Adjusting the biaxial strain in the (100) plane to set the minimum direct gap of GeO2 (rutile)

For GeO2 (rutile), the question is which biaxial strain in the (100) plane brings the minimum direct gap to 2.167 eV, within 0.030 eV. Runs with r2SCAN in GPAW settle it. Calculations are available only at the following settings: -1, 0, +1 and +2 %.

The first run, at 0 %, gives 2.323 eV. This is too high, and a single run does not tell us in which direction to move, so a second run is made at -1 %. It gives 2.523 eV. The last two runs, joined by a straight line, point to roughly +0.8 %. At +1 %, the nearest available setting, the result is 2.151 eV. This lies within the tolerance of the target, so the search ends after three runs.

For reference, the runs are gathered below in the sequence in which they were performed.

```
strain (%)  minimum direct gap (eV)
0                             2.323
-1                            2.523
1                             2.151
```